Matching a desired minimum direct gap within crystals that contain silicon

The aim is to identify, from 11 crystals that contain silicon, a crystal whose minimum direct gap equals 1.339 eV with a tolerance of 0.200 eV. Candidates are calculated one after another with rSCAN in GPAW. The geometries used here were obtained from earlier relaxations with PBEsol.

The mean atomic mass, already known for every candidate, is listed below.

| candidate | mean atomic mass (u) |
|---|---|
| SiGe (P3m1) | 50.4 |
| LaYSi2O7 (C2) | 36.0 |
| RuSi (P2_13) | 64.6 |
| HfSi5N8 (F-43m) | 30.8 |
| Si3GeC4 (P3m1) | 25.6 |
| Si3PbC4 (P3m1) | 42.4 |
| MgSiN2 (R3m) | 20.1 |
| InCuSi2O6 (C2/c) | 33.1 |
| Li2BeSiO4 (Pc) | 14.4 |
| TiSiO4 (Cmmm) | 23.3 |
| Si3SnC4 (P3m1) | 31.4 |

The choice of candidates is guided by the observation, from earlier results for crystals that contain silicon, that a higher mean atomic mass tends to coincide with a smaller minimum direct gap.

The first candidate, SiGe, gives a minimum direct gap of 0.836 eV.

The result is below the target, so Si3PbC4, with a lower mean atomic mass of 42.4 u, is calculated next and gives 1.384 eV.

The target is met by Si3PbC4, at 1.384 eV, after two runs.